The aim is to find, among 10 sheets that contain chlorine, one with a work function of 5.88 eV, within 0.06 eV. We calculate the work function for one candidate at a time with rev-vdW-DF2 in VASP.

The mean nearest-neighbour distance of every candidate is already known from earlier calculations:

| candidate | form | mean nearest-neighbour distance (Å) |
|---|---|---|
| VCl3 | single layer | 2.37 |
| YCl | single layer | 2.76 |
| CoSnCl6 | single layer | 2.42 |
| CdFeCl4 | 2 layers | 2.51 |
| FeCuCl4 | 2 layers | 2.39 |
| NbBiCl | 4 layers | 2.71 |
| FeCl2 | 2 layers | 2.45 |
| FeNiCl4 | single layer | 2.41 |
| VCrCl6 | single layer | 2.35 |
| TiFeCl6 | single layer | 2.37 |

In earlier results for sheets that contain chlorine, the ones with a larger mean nearest-neighbour distance have mostly had a smaller work function. We use this to pick the next candidate.

The search begins with TiFeCl6, at 5.97 eV.

Since that is too high, we pick FeCuCl4, whose mean nearest-neighbour distance is larger at 2.39 Å. Its result is 6.39 eV.

FeCuCl4 didn't behave as the rule of thumb suggests, and the result drifted from the target. Other factors besides the mean nearest-neighbour distance matter here, and we keep going. Since that is too high, we pick CdFeCl4, whose mean nearest-neighbour distance is larger at 2.51 Å. Its result is 5.73 eV.

Drawing a straight line through the last two points, the target should sit near a mean nearest-neighbour distance of 2.48 Å. FeCl2 is nearest among those left, with 2.45 Å, and comes out at 5.69 eV.

The rule of thumb fails for FeCl2, whose result is further from the target. So the mean nearest-neighbour distance alone isn't enough, and the search continues. Since that is too low, we pick FeNiCl4, whose mean nearest-neighbour distance is smaller at 2.41 Å. Its result is 5.86 eV.

So this is the crystal we were looking for.